The task is to find which of 8 films with (001) faces has an electron affinity of 2.65 eV, within 0.10 eV. We calculate the electron affinity for one candidate at a time with PBEsol+D3(BJ) in GPAW 26.7.0. We did not relax the structures with the same method. They had already been relaxed with PBE.

From earlier calculations we already know the band gap of every candidate. The values are collected here:

```
candidate	crystal structure	film	band gap (eV)
CaO(001)	rock salt	19.4 Å	3.06
KNaTe(001)	Pnma	18.7 Å	1.81
MgSiO3(001)	C2/c	5.0 Å	3.14
Mg2ZnSnO4(001)	–	9 Å, Sn at the surface	1.85
MgZnO2(001)	–	9 Å, Zn at the surface	1.27
Sn(001)	diamond	10.0 Å, H-capped	0.40
MgO(001)	rock salt	8.5 Å	3.57
CsI3(001)	Pnma	15.7 Å	1.90
```

For films with (001) faces, earlier results suggest that the band gap and the electron affinity move in opposite directions: a larger band gap mostly means a smaller electron affinity. The choice of candidate follows this rule.

First we calculate MgZnO2(001) and get 3.40 eV. The value is above the target, so we go to a larger band gap. CsI3(001), with 1.90 eV, gives 4.18 eV. The result for CsI3(001) breaks the rule of thumb, a reminder that the band gap is not the only factor. The search continues. We are above the target. The next crystal, MgSiO3(001), has a larger band gap (3.14 eV) and gives 2.62 eV. This is the one we were looking for, found after three runs.